At what share of As replaced by P does the transverse speed of sound of InAs (zinc blende) come to 2.6 km/s, to within 0.1 km/s? I looked for it with SevenNet-l3i5, run in SevenNet. The settings available to me are 0, 25, 50, 75 and 100 %, and nothing in between.

I started at 50 %. That gives 2.3 km/s.

The value is below the target. With a single run the direction is unclear, so I tried 75 %. That gives 2.6 km/s. That is within the tolerance, so the search stops here.